Which biaxial strain in the (010) plane gives MgTa2SnO8 (Amm2) a volume per atom of 13.933 Å³, within 0.020 Å³? To find out, we calculate the volume per atom with PET-OMat-S in UPET 0.3.1 at several settings. The choice is restricted to -1, -0.5, 0, +0.5 and +1 %, since these are the only settings at which a run can be made.

Starting at 0 %, we find 14.112 Å³. So far the value is too high. Physics gives a clear hint here: stretching a crystal usually gives it more volume. Following that hint, we move to -0.5 % and obtain 14.033 Å³. A straight line through the last two runs reaches the target at about -1.13 %. The nearest setting available is -1 %, which gives 13.946 Å³. The search is finished, since this value is close enough to 13.933 Å³. It took three runs.